At which strain along [001] under uniaxial stress does the electronic permittivity of YBi2ClO4 (P4/mmm) come to 5.383, within 0.006? This is determined below with PBE in VASP. The settings considered here are restricted to 0, +0.75, +1.5 and +2.25 %.

A first calculation at 0 % gives 5.495.

The first calculation used the setting at one end of the range and gave a value above the target. The search was accordingly restricted to the remaining side, where +1.5 % yielded 5.417.

From a straight line through the two most recent results, the target is expected at about +2.15 %. The run is made at +2.25 %, the nearest available setting, and gives 5.382.

The result is therefore sufficiently close to the target of 5.383, and no further runs were needed.